My aim was to find the biaxial strain in the (010) plane for which the strain normal to the plane of MgGeN2 (P2_1/c) comes to -0.968 % with an accuracy of 0.200 %. I did this with revTPSS in VASP. Runs were possible only at -2, -1, +1 and +2 %, so I had to choose from these values.

For a starting point I chose +2 %. This gave -2.101 %. The value so far was too low. Since a crystal that is stretched in a plane usually gets thinner across it, I moved to -1 %, which gave 1.095 %.

Using the last two runs for a linear estimate, I expected the target at roughly +0.9 %. At +1 %, the closest setting I had, the result was -1.085 %. Because this result is within the tolerance of the target, I did not need any further runs.